# Finding the biaxial strain in the (11-20) plane that gives AlGaAsP (R3m) a chosen mean nearest-neighbour distance

For AlGaAsP (R3m), I searched for the biaxial strain in the (11-20) plane that gives a mean nearest-neighbour distance of 2.370 Å within 0.001 Å, using calculations with LDA in CP2K. I could only run the calculations at -1, -0.5, 0, +0.5 and +1 %.

For a starting point I chose -1 %. This gave 2.355 Å.

The value so far was too low. Since stretching a crystal usually moves its atoms apart, I moved to 0 %, which gave 2.370 Å.

Since this lies within the tolerance, I took it as the final result and stopped.